The pressure at which the density of ZrHfO4 (P4/mmm) comes to 8.45 g/cm³, within 0.02 g/cm³, is sought. Calculations were performed with PBE in CP2K 2026.2. No settings other than 0, 5, 10 and 15 GPa were considered in the calculations.

The first run, at 15 GPa, gives 8.92 g/cm³. The next run used 5 GPa, which gave 8.61 g/cm³. This setting was chosen on the side indicated by physics, since pressure raises the density and the preceding value was too high. A straight line through the last two runs reaches the target at about -0.2 GPa. The nearest available setting is 0 GPa, which gives 8.45 g/cm³. This value lies within the tolerance, so the search was concluded after three runs.